At which strain along [001] under uniaxial stress does the uniaxial stress of Ge2Sn2Te3Se (Cm) reach -0.470 GPa, within 0.040 GPa? We answer this with PBE calculations in VASP 6.6.1. Runs can be carried out at -1.5, -0.75, +0.75 and +1.5 % but not in between or beyond these settings.

A first calculation at +0.75 % yields 0.209 GPa. So far the value is too high. Since more stretching needs more tensile stress, the next run moves to the side that this points to, with -0.75 %, and gives -0.230 GPa.

A linear estimate through the two most recent results points to about -1.57 %. At -1.5 %, the nearest setting available, we get -0.484 GPa. With the result inside the tolerance around the target of -0.470 GPa, the search is complete.